### Search over biaxial strain in the (010) plane for a chosen volume per atom of Si6GeSnO16 (C2)

The task is to find the biaxial strain in the (010) plane at which the volume per atom of Si6GeSnO16 (C2) reaches 14.82 Å³, within 0.06 Å³. Each run is a PBEsol calculation in GPAW. The set of permitted settings is limited to -2, -1, 0, +1 and +2 %.

The search starts at -2 %, where the result is 14.55 Å³. 0 % is chosen next because the value is too low and stretching a crystal usually gives it more volume. The calculation returns 15.12 Å³. The last two runs define a straight line that meets the target at about -1.1 %. The nearest possible setting, -1 %, yields 14.82 Å³. This value is close enough to the target, and the search stops here.

The following table records every run in the sequence in which it was carried out.

| strain (%) | volume per atom (Å³) |
|---|---|
| -2 | 14.55 |
| 0 | 15.12 |
| -1 | 14.82 |